### The thickness of a film with (11-20) faces at which Ga2AsP (P3m1) reaches a set ionisation energy

This section looks for the thickness of a film with (11-20) faces that gives Ga2AsP (P3m1) an ionisation energy of 5.7 eV, within 0.1 eV. All runs use PBEsol in Quantum ESPRESSO. Calculations are available only at 3.9, 5.9, 7.8 and 9.8 Å.

The starting point is 9.8 Å. There the value is 5.3 eV. The first run used an extreme setting. Its value was too low. Only settings on one side remain. The next run uses 5.9 Å. It gives 5.5 eV. The change was in the right direction but too small. So the search moves on to 3.9 Å. The value there is 5.7 eV. The target of 5.7 eV is reached within the tolerance. The search ends after three runs.

All runs are collected in the following table. They appear in the order in which they were carried out.

```
thickness (Å)	ionisation energy (eV)
9.8	5.3
5.9	5.5
3.9	5.7
```